## The minimum direct gap of crystals of two elements and the choice of a candidate

Calculations with PW91 in Quantum ESPRESSO, made for one candidate at a time, are to find which of 11 crystals of two elements has a minimum direct gap of 5.257 eV, within 0.200 eV. Before these calculations, the structures were relaxed with PBEsol. The following table gives the known mean atomic mass of every candidate.

\begin{tabular}{lr}
\hline
candidate & mean atomic mass (u) \\
\hline
ScF3 (R-3c) & 25.5 \\
AlF3 (R-3c) & 21.0 \\
SrS (rock salt) & 59.8 \\
InF3 (R-3c) & 43.0 \\
InP (zinc blende) & 72.9 \\
AlN (wurtzite) & 20.5 \\
AlAs (zinc blende) & 51.0 \\
SnC (P6\_3mc) & 65.4 \\
NaCl (rock salt) & 29.2 \\
Ta2O5 (Cmmm) & 63.1 \\
SiGe5 (P3m1) & 65.2 \\
\hline
\end{tabular}

The choice of candidates rests on earlier results for crystals of two elements: in these, a higher mean atomic mass usually comes with a smaller minimum direct gap.

1. First, ScF3 is calculated. Its minimum direct gap comes out as 6.402 eV.
2. Too high a result calls for a higher mean atomic mass. The choice falls on InF3, whose mean atomic mass is 43.0 u, and it gives 4.293 eV.
3. By a linear estimate, a mean atomic mass of about 35.0 u should meet the target. Among the remaining crystals, NaCl lies nearest with 29.2 u. Its result is 5.208 eV.

This crystal meets the target, and the search ends after three runs.